This search covers 11 crystals that contain cadmium. The target is a mean nearest-neighbour distance of 2.48 Å, within 0.04 Å, calculated with PBE in VASP 6.6.1 for one candidate at a time.

The mean atomic mass is already known for each candidate and is listed below.

| candidate | mean atomic mass (u) |
|---|---|
| ZnGa4CdO8 (C2/m) | 41.8 |
| In2CdSe4 (spinel) | 94.0 |
| Zn2CdNi (P4/mmm) | 75.5 |
| AlIn3Cd2O8 (R-3m) | 51.7 |
| Cd2AgAuSb2 (P-4m2) | 128.9 |
| CdPt2Sn (P-6m2) | 155.3 |
| Cd2HgSe2S (P3m1) | 102.6 |
| MgZn4CdO6 (Cm) | 41.2 |
| MgZn2CdS4 (Pm) | 49.5 |
| Li2Cd4NiPt (R-3m) | 89.7 |
| CdPb3Se4 (R-3m) | 131.2 |

Among crystals that contain cadmium, a higher mean atomic mass has in earlier results mostly gone with a larger mean nearest-neighbour distance. The search makes use of this. The first candidate is Li2Cd4NiPt, whose mean nearest-neighbour distance comes out as 2.75 Å. The value lies above the target. The next candidate has a lower mean atomic mass: AlIn3Cd2O8, at 51.7 u, which gives 2.09 Å. By a linear estimate from the last two results, the target corresponds to a mean atomic mass of about 74.2 u. The nearest remaining candidate is Zn2CdNi, at 75.5 u. It gives 2.61 Å. The search ends here without a match. On the results so far and the rule guiding the search, the sought crystal should have a mean atomic mass between 51.7 u and 75.5 u, but none of the untried candidates falls in that range. The nearest result was that of Zn2CdNi, at 2.61 Å.